Our aim was to find a candidate among 10 films that contain tin with an electron affinity within 0.06 eV of 5.65 eV. The calculations were done one crystal at a time in VASP 6.6.1 with PBEsol. Earlier calculations give us the mean nearest-neighbour distance of each candidate, listed in the following table.

```
candidate         crystal structure                    film  mean nearest-neighbour distance (Å)
SnPbSeS(11-20)                 P3m1                   8.2 Å                               2.7158
SnS(110)                       Pnma                   9.4 Å                               2.5498
Hf3Sn3Se4O8(010)                  –  7 Å, Se at the surface                               2.1439
PbSnS2(010)                    Amm2                   6.1 Å                               2.5423
SnSO(001)                     P2_13                  11.5 Å                               2.1673
Mg2SnO4(100)                   Pbam                   7.8 Å                               2.0047
OsSnS(100)                   Pmn2_1                   7.6 Å                               2.3771
Cs2SnI4Br2(110)                Imm2                  13.2 Å                               2.9927
SrCaSn(010)                    Pnma                  10.3 Å                               3.1738
SnO2(0001)                   P3_221                   8.3 Å                               1.9567
```

Previous results for films that contain tin suggest that the mean nearest-neighbour distance and the electron affinity tend to move in opposite directions: a larger mean nearest-neighbour distance mostly means a smaller electron affinity. We let this guide our choice.

For SnS(110), our first candidate, we get an electron affinity of 4.36 eV.

The result is too low. SnO2(0001), with a mean nearest-neighbour distance of 1.9567 Å, is a candidate with a smaller mean nearest-neighbour distance, and it gives 5.63 eV.

This crystal fits the target of 5.65 eV, and the search ends after two runs.